The question here is at which pressure the lattice parameter a of TiO2 (P4_2/mnm) reaches 4.62 Å, within 0.01 Å. I answered it with PET-OMat-S calculations in UPET 0.3.1. Only a fixed set of settings could be run, namely 0, 3, 6 and 12 GPa.

The starting point was 0 GPa, where the value came out as 4.65 Å. It is known that pressure usually shortens the lattice parameters. Because the current value was too high, this pointed to 3 GPa as the next setting, and the run there gave 4.62 Å. With this value inside the tolerance, I ended the search, having made two runs.